We are looking for a crystal among 10 sheets that contain phosphorus whose band gap is 1.7 eV to within 0.1 eV. The band gap is calculated for one candidate after another, using PBE in GPAW.

Before starting, it helps to look at the mean nearest-neighbour distance of the candidates, which earlier calculations have already provided.

```json
[
  {"candidate": "MnZnPCl", "mean nearest-neighbour distance (Å)": 2.379},
  {"candidate": "TaNbIn2P4Cl4", "mean nearest-neighbour distance (Å)": 2.490},
  {"candidate": "AlCuPBr", "mean nearest-neighbour distance (Å)": 2.360},
  {"candidate": "SiGeAsP", "mean nearest-neighbour distance (Å)": 2.351},
  {"candidate": "Ta4PSe", "mean nearest-neighbour distance (Å)": 2.675},
  {"candidate": "Ga3P2N", "mean nearest-neighbour distance (Å)": 2.025},
  {"candidate": "Ge6As5P", "mean nearest-neighbour distance (Å)": 2.453},
  {"candidate": "Si3AsP2", "mean nearest-neighbour distance (Å)": 2.307},
  {"candidate": "HfTiPTe2", "mean nearest-neighbour distance (Å)": 2.662},
  {"candidate": "Al2PBr", "mean nearest-neighbour distance (Å)": 2.490}
]
```

To choose among the candidates, we relied on a trend seen in earlier results for sheets that contain phosphorus: a larger mean nearest-neighbour distance mostly goes with a smaller band gap.

1. We begin the search with Al2PBr and obtain a band gap of 0.5 eV.
2. The result is below the target. Following the rule of thumb, we turn to a smaller mean nearest-neighbour distance and try Si3AsP2 (2.307 Å), which gives 1.7 eV.

With this result the crystal meets the requirement, and the search stops.